For Ag2S (Cmcm), the biaxial strain in the (001) plane is changed until the band gap is 1.473 eV, within 0.007 eV. All runs are done with SCAN in VASP 6.6.1. The crystal structures were relaxed beforehand with another method, PBEsol. Only the values -2.4, -1.6, -0.8 and 0 % can be sampled in the calculations.

The starting point is 0 %. It gives 1.383 eV. Run one used the outermost setting, and the value came out too low. The remaining settings are all on one side. The search moved to -1.6 %. This run gave 1.472 eV. The value is within the tolerance. No further runs are needed. The search took two runs.